This workflow looks for the biaxial strain in the (0001) plane that brings the band gap of ZrSiC2 (P6_3mc) to 1.724 eV, with a tolerance of 0.010 eV. The calculations use GLLB-SC in GPAW. Before these calculations, the structures had been relaxed with a different method, PBEsol. Calculations are possible at -3, -2, -1 and 0 %. Settings in between these values are not covered.

The first run, at 0 %, gives 1.802 eV.

The first run used the setting at one end of the available range, and its result was too high. Only settings on one side of it remain, so the next run uses −1 %, which gives 1.723 eV. That is close enough to the target of 1.724 eV, and the search stops after two runs.